### A search among crystals of four elements for a given formation energy

This search looks among 14 crystals of four elements for one with a formation energy of -2.735 eV/atom, within 0.100 eV/atom. Candidates are calculated one by one with SevenNet-0 in SevenNet.

Earlier calculations report the mean nearest-neighbour distance for all candidates. The values are collected in the following table.

| candidate | structure | mean nearest-neighbour distance (Å) |
|---|---|---|
| Sr2ZrPbO6 | C2/m | 2.20 |
| TaMnMoP3 | R3 | 2.39 |
| La6InCdC2 | P4/mmm | 2.83 |
| Pb6Te3SeS2 | P31m | 2.93 |
| Mn6GeSnC2 | P4/mmm | 2.06 |
| RuGePb2O6 | I4/m | 2.08 |
| Mg3CdTe2S2 | Cmm2 | 2.59 |
| TiSi2SnO8 | Pmmn | 1.82 |
| BaAl2SnO6 | Imm2 | 2.00 |
| RbGaCuN2 | P-4m2 | 2.22 |
| LuScSi2O7 | C2/m | 1.74 |
| GaIn2AsP2 | Imm2 | 2.51 |
| ZnIn4SnN6 | Cm | 2.11 |
| Ga2In2SiO8 | C2/m | 1.87 |

We choose candidates using a trend in earlier results for crystals of four elements. In these, the formation energy is mostly higher when the mean nearest-neighbour distance is larger.

1. We start with RuGePb2O6, which gives -1.152 eV/atom.
2. The value exceeds the target. LuScSi2O7, whose mean nearest-neighbour distance is smaller at 1.74 Å, is calculated next. It gives -3.262 eV/atom.
3. A straight line through the last two points suggests a mean nearest-neighbour distance of about 1.82 Å. The candidate left that comes nearest is TiSi2SnO8, with 1.82 Å. It gives -2.398 eV/atom.

The search ends without a match. From the results so far and the search rule, the wanted crystal should have a mean nearest-neighbour distance between 1.74 Å and 1.82 Å. No untried candidate lies in that range. The closest result was that of TiSi2SnO8, at -2.398 eV/atom.